**Tuning the Young's modulus of HfB2 (P6/mmm) by share of Hf replaced by Al**

The aim is to find the share of Hf replaced by Al that brings the Young's modulus of HfB2 (P6/mmm) to 501.60 GPa, within 10.00 GPa. Each run is a PBEsol calculation in VASP. For reference, the available settings are 0, 25, 50 and 75 %, and no others.

We begin at 0 %, which gives 583.13 GPa.

A value above the target at the outermost setting leaves settings on one side only. The next, 25 %, yields 497.31 GPa.

The value is now close enough to 501.60 GPa, and the search ends after two runs.